Among 13 crystals that contain aluminium, one with a transverse speed of sound of 2.0 km/s, within 0.1 km/s, is wanted. Calculations with LDA in CP2K treat one candidate at a time. The table below lists the mean atomic masses of the candidates, which are already known.

```
candidate            mean atomic mass (u)
ZnAlGaSiAs4 (I-4)                      61
Al2GaSb2As (Cm)                        74
AlGaAg2Se4 (I-4)                       79
ScAlSb2O6 (R3m)                        41
AlCuAg (P3m1)                          66
AlGaIn2Sb3As (Amm2)                    96
Al3Sb2P (Imm2)                         59
AlGa2As3 (I-4m2)                       65
Ca2AlSb (Amm2)                         57
Sc2AlGaO6 (Cm)                         28
AlN (zinc blende)                      20
LaAlGa (P-6m2)                         79
Al3GaSb2As2 (Cmm2)                     68
```

Among crystals that contain aluminium, a higher mean atomic mass has in earlier results mostly gone together with a lower transverse speed of sound. The search draws on this tendency.

1. The first candidate is Ca2AlSb. Its transverse speed of sound comes out as 2.8 km/s.
2. The result exceeds the target. We therefore turn to Al3GaSb2As2, whose mean atomic mass of 68 u is higher. Its value is 2.9 km/s.
3. Contrary to the rule of thumb, Al3GaSb2As2 takes the result further from the target. Other factors besides the mean atomic mass must play a part. We go on. Since the value is too high, the next candidate should have a higher mean atomic mass. For AlGaAg2Se4 (79 u), the result is 1.9 km/s.

This meets the target of 2.0 km/s within the tolerance. The crystal sought has been found after three runs.